At what pressure does the density of ReMoS4 (P2_1/m) reach 6.7 g/cm³, to within 0.1 g/cm³? We answer this with calculations using r2SCAN+D3(BJ) in VASP. We can carry out runs at 0, 2, 4 and 8 GPa and at no other settings.

We begin at 2 GPa and obtain 6.5 g/cm³. So far the value is too low. Physics gives a clear hint here: pressure raises the density. Following that hint, we move to 8 GPa and obtain 7.0 g/cm³. A straight line through the last two runs reaches the target at about 4.4 GPa. The nearest setting available is 4 GPa, which gives 6.7 g/cm³. That is close enough to the target of 6.7 g/cm³, so we stop.